At which share of Bi replaced by Sb does the Debye temperature of MgBi2O6 (P4_2/mnm) reach 514 K, to within 9 K? Calculations with SevenNet-l3i5 in SevenNet can answer that. Runs are possible at 25, 50, 75 and 100 %, and at no other settings.

To begin with, a calculation at 50 % yields 454 K. Too low, then. To learn which way the value moves, a second calculation at 25 % follows, and it yields 408 K.

Drawing a straight line through the last two results points to roughly 83 %. The closest setting on offer, 75 %, yields 511 K. That meets the target within the tolerance, so no further runs are needed.